Screening crystals of space group P1 that contain sulfur for a target band gap

The task is to identify which of 12 crystals of space group P1 that contain sulfur has a band gap of 1.3 eV, within 0.1 eV. The band gap is calculated with PBEsol in VASP, one candidate at a time. Earlier calculations provide the formation energy for every candidate, as given in the following table.

```json
[
  {"candidate": "Ge6TeSe2S3", "formation energy (eV/atom)": -0.2114},
  {"candidate": "Zn10TeSe3S6", "formation energy (eV/atom)": -0.7120},
  {"candidate": "Mg3Zn2Cd5Se4S6", "formation energy (eV/atom)": -0.8343},
  {"candidate": "MgAg2SiS4", "formation energy (eV/atom)": -0.6469},
  {"candidate": "Ga2CuAgTe2SeS", "formation energy (eV/atom)": -0.3292},
  {"candidate": "Mg7Zn2CdSe4S6", "formation energy (eV/atom)": -1.1255},
  {"candidate": "Sn6TeSe3S4", "formation energy (eV/atom)": -0.3712},
  {"candidate": "Ge2Sn2TeSeS2", "formation energy (eV/atom)": -0.2752},
  {"candidate": "Pd3PtTe2Se2S4", "formation energy (eV/atom)": -0.2830},
  {"candidate": "ZnGa2CdCu2S6", "formation energy (eV/atom)": -0.6231},
  {"candidate": "CuAg3Ge2S6", "formation energy (eV/atom)": -0.2480},
  {"candidate": "Ga4TeSe2S3", "formation energy (eV/atom)": -0.5417}
]
```

Among crystals of space group P1 that contain sulfur, a higher formation energy has in earlier results mostly gone with a smaller band gap, and the selection is guided accordingly.

Starting with Ge6TeSe2S3, one obtains a band gap of 0.2 eV. The value is below the target. A lower formation energy is therefore sought, and MgAg2SiS4 (-0.6469 eV/atom) is calculated next, giving 1.3 eV. The search among the crystals is therefore complete, with this crystal meeting the target of 1.3 eV.